### Finding the strain along [010] under uniaxial stress that gives MnFe2CoNi8 (Pmm2) a target transverse strain

This search aims to find the strain along [010] under uniaxial stress at which MnFe2CoNi8 (Pmm2) attains a transverse strain of −0.355 %, to within 0.080 %, using PBE calculations in VASP. Runs were possible at -2.4, -1.2, +1.2 and +2.4 % and at no other settings, which limits the question to these points.

At −1.2 %, the initial run gives 0.433 %. The value so far was too high. Because a crystal that is stretched in one direction usually shrinks across it, the next run used +1.2 %, which gave −0.402 %. This lies within the tolerance, so the search ends here.